The question is which thickness of a film with (10-10) faces gives AlAs (wurtzite) a surface energy of 0.736 J/m², within 0.006 J/m². It is answered by calculations with r2SCAN, carried out in GPAW 26.7.0. Calculations are available only at the following settings: 3.5, 6.9, 10.4 and 13.9 Å.

The search begins at 13.9 Å, which gives 0.757 J/m².

The search proceeds to 6.9 Å and obtains 0.740 J/m². This follows from the first run, made at the edge of the range, having returned too high a value, which left only one side to explore.

That is close enough to 0.736 J/m², and no further runs are made. In total two runs were needed.